Task: find the strain along [0001] under uniaxial stress at which the volume per atom of TiSiC2 (P3m1) reaches 11.432 Å³, within 0.010 Å³. Calculations with PBEsol in VASP 6.6.1 answer this. Permitted settings for the runs are -2, -1, 0, +1 and +2 %. Intermediate values are not available.

At 0 %, the result is 11.500 Å³.

The value is too high. Since stretching a crystal usually gives it more volume, the next run uses −2 %, which gives 11.400 Å³.

The last two runs, joined by a straight line, meet the target at roughly −1.4 %. The next run is at −1 %: 11.450 Å³.

Look at −2 % and −1 %. No other setting lies between them. The target of 11.432 Å³ falls between their results. But both results miss the tolerance. So the search ends with −1 % as the closest, at 11.450 Å³. Drawing a straight line between the two results gives about −1.4 %.